We want the mean nearest-neighbour distance of Sn2Pb2TeSe2S (P4/mmm) to come to 2.9951 Å, within 0.0010 Å, and ask which biaxial strain in the (100) plane achieves this. The answer comes from PBEsol calculations in the unnamed code. We can carry out runs at -0.75, 0, +0.75 and +1.5 % and at no other settings.

Our first calculation is made at 0 %. It gives 2.9784 Å.

So far the value is too low. Physics gives a clear hint here: stretching a crystal usually moves its atoms apart. Following that hint, we move to +1.5 % and obtain 2.9948 Å.

The search is finished, since this value is close enough to 2.9951 Å. It took two runs.